### Screening crystals that contain arsenic by band gap

Which of 8 crystals that contain arsenic has a band gap of 1.1 eV, within 0.1 eV? To find out, I calculated the band gap of the candidates one at a time with rSCAN in VASP 6.6.1. For the structures themselves, I relied on an earlier relaxation with r2SCAN. Below is the mean atomic mass of every candidate, which did not need to be calculated:

| candidate | structure | mean atomic mass (u) |
|---|---|---|
| GaInAsN | P3m1 | 68.37 |
| LaFeAsO | P4/nmm | 71.42 |
| Al3Ga3Sb5As | P3m1 | 81.15 |
| Ga6SbAsP4 | C222 | 61.58 |
| Ga2InAs2P | Imm2 | 72.51 |
| ZnGeAs2 | R3m | 71.96 |
| Al4SbAs3 | Amm2 | 56.81 |
| Li6AsPO8 | P23 | 17.22 |

Among crystals that contain arsenic, a higher mean atomic mass has mostly gone together with a smaller band gap in earlier results, and this guided the search.

The search began with LaFeAsO, which gave 0.0 eV. As the value was too low, I moved to Al4SbAs3, whose mean atomic mass of 56.81 u is lower. It gave 1.1 eV. The search can stop here, as this crystal matches the target value, 1.1 eV.